I ask which of 9 crystals of three elements has a minimum direct gap of 2.54 eV, within 0.10 eV, and calculate the minimum direct gap one candidate at a time with HSE06@PBE in GPAW. For the crystal structures, I relied on a prior relaxation performed with PBEsol.

For guidance, the table below gives the known mean atomic mass of each candidate.

```
candidate  structure  mean atomic mass (u)
Sn4SeS7          R3m                 64.85
Cs3As5O9        P31m                 53.96
Li4I2O        I4/mmm                 42.51
SiGe3O8         Immm                 31.16
LiTaO3        P4/mbm                 47.18
MgZn7Se8          Pm                 69.61
Rb2Hf2O5      P4/mmm                 67.55
AuBiO2          P3m1                109.49
SnSiO4          P6_3                 35.13
```

Since earlier results for crystals of three elements mostly pair a higher mean atomic mass with a smaller minimum direct gap, I use the mean atomic mass to pick which candidate to try. A first calculation for SnSiO4 yields 4.99 eV. The value lies above the target, so I select Rb2Hf2O5, with a higher mean atomic mass of 67.55 u. I find 3.55 eV. With the result above the target, I move to MgZn7Se8, whose mean atomic mass of 69.61 u is higher. The calculation gives 2.49 eV. This crystal is the one sought, as its value is close enough to 2.54 eV to meet the tolerance.